# Lattice parameter a target across crystals of space group P3m1 that contain carbon

Which of 10 crystals of space group P3m1 that contain carbon has a lattice parameter a of 3.161 Å, within 0.030 Å? Candidates are calculated one by one with rev-vdW-DF2 in VASP. Known mean atomic mass for each candidate:

```
candidate    mean atomic mass (u)
Si7Ge4PbC4                   46.4
NbSi5Ge3C3                   40.6
PbAs2Se5C                    84.9
Si4Ge2PbC3                   50.1
Hf4Ge3Pb4C5                 113.8
SiGe8C7                      43.3
TiPbC2                       69.8
SiSn7C8                      59.7
B2CS                         16.4
Mo3Ge2Sn3C4                  69.8
```

Guide for the selection: in earlier results for crystals of space group P3m1 that contain carbon, mean atomic masses and lattice parameters a mostly rise together.

First candidate: PbAs2Se5C. Lattice parameter a: 3.804 Å.

The result is above target, so NbSi5Ge3C3, with a lower mean atomic mass of 40.6 u, is next. It gives 3.016 Å.

A straight line through the last two results puts the target at a mean atomic mass of about 48.8 u. Closest remaining: Si4Ge2PbC3 (50.1 u), giving 3.171 Å.

This crystal meets the target within tolerance. The search stops here.